The aim is to find the biaxial strain in the (11-20) plane that brings the band gap of SiGe (R-3m) to 0.286 eV, to within 0.005 eV. Calculations use PBEsol in GPAW 26.7.0. The available settings are -1.5, -1, -0.5 and 0 %, and runs are limited to these.

We start at -1.5 % and obtain 0.217 eV. Since the opening run used a limiting setting and its value was too low, only one side is left to try. Running -1 % next gives 0.287 eV. The target of 0.286 eV is thus met within the tolerance after two runs. Between the runs, an interpolation puts exactly 0.286 eV at about -1.007 %.